It is to be determined at which strain along [11-20] under uniaxial stress the minimum direct gap of TiSi3C4 (P3m1) reaches 0.98 eV, within 0.01 eV. This is answered by calculations with LDA in GPAW. Only the settings -4.5, -3, -1.5 and 0 % are available for runs.

The first run is made at -4.5 % and gives 0.95 eV. The first run was made at the extreme setting of the range, and the value obtained there was too low. Only settings on one side remain, so -1.5 % is run next. It gives 1.04 eV. From a linear estimate based on the last two results, the target is expected near -3.5 %. The closest setting that can be used is -3 %, where 0.98 eV is obtained. The target is met at -3 %, where the value is 0.98 eV. The search required three runs.